At which pressure does the volume per atom of YNiBi (half-Heusler) reach 20.71 Å³, within 0.08 Å³? Calculations with r2SCAN in GPAW answer this. Runs are available only at 0, 2, 4 and 8 GPa.

The run at 0 GPa comes first and gives 22.33 Å³. With the value too high and given that pressure lowers the volume per atom, the search continues at 4 GPa: 21.43 Å³. A straight line through the last two runs reaches the target near 7.2 GPa. The nearest available setting, 8 GPa, gives 20.69 Å³. This lies close enough to the target of 20.71 Å³, and the search is complete after three runs.

The table lists every run above in order.

```
pressure (GPa)  volume per atom (Å³)
0                              22.33
4                              21.43
8                              20.69
```